Identifying a crystal with the required band gap on the k-point mesh among crystals of space group Cmcm

Among 11 crystals of space group Cmcm, which one has a band gap on the k-point mesh of 2.61 eV, to within 0.10 eV? Candidates are calculated one after the other with PBE+U in VASP. Gaps under 0.1 eV are given as zero.

The known values of mean atomic mass for the candidates are given below.

```
candidate  mean atomic mass (u)
KHfMnF7                    40.6
La3CrPbO8                  61.8
EuZn10Rh2                  77.8
Rb2KFe2O4                  42.9
Rb2KNi2O4                  43.5
GdGa10Ni2                  74.8
VTl2F5                     69.3
MnTlSnF7                   51.1
EuGa10Os2                  94.6
EuOsC2                     91.6
SrSmCoO4                   51.6
```

Previous calculations on crystals of space group Cmcm show a tendency for the band gap on the k-point mesh to be smaller when the mean atomic mass is higher. This tendency informs the choice of the next candidate.

For KHfMnF7, the first crystal considered, the calculation gives 4.85 eV. The target has been exceeded, which calls for a higher mean atomic mass. The next candidate is VTl2F5, with 69.3 u, and the result is 2.58 eV. The value agrees with the target of 2.61 eV within the tolerance, so this crystal is the one being looked for.